Tuning the mean nearest-neighbour distance of SiC (wurtzite) by share of C replaced by Ge

I searched for the share of C replaced by Ge that gave SiC (wurtzite) a mean nearest-neighbour distance of 2.134 Å within 0.020 Å, calculating each setting with HSE06 in VASP 6.6.1. I was limited to runs at 0, 33.3, 66.7, 83.3 and 100 %, so no intermediate settings were tried.

My first run was at 0 %. It gave 1.879 Å. The result from the first run, made at an end setting, was too low. Because no setting existed past that end, the search could only continue in one direction, and 66.7 % gave 2.069 Å. From a linear estimate based on the last two runs, the target lay at about 90 %. I used 83.3 %, the nearest setting available, and got 2.184 Å. The search ended without a match. 2.134 Å lay between the results for the neighbouring settings 66.7 % and 83.3 %, yet both missed it by more than the tolerance. I reported 83.3 %, which gave 2.184 Å, as the closest. Linear interpolation between the two put the target at roughly 76 %.